How the minimum direct gap of ZnSe (wurtzite) responds to biaxial strain in the (0001) plane

We seek the biaxial strain in the (0001) plane for which the minimum direct gap of ZnSe (wurtzite) equals 1.28 eV within 0.01 eV. The calculations are done with PBE using Elk 10.4.9. The geometries used here come from an earlier relaxation with PBEsol. Calculations could be carried out at 0, +1, +2 and +3 % and at no other settings.

Run one is at +1 %, with a result of 1.37 eV. The value exceeds the target. A second run at +3 % is needed to find the direction. It yields 1.18 eV. Fitting a straight line to the last two runs points to about +1.9 %. We take +2 % as the nearest option. The result is 1.28 eV. This value meets the target of 1.28 eV within the tolerance. The search is complete.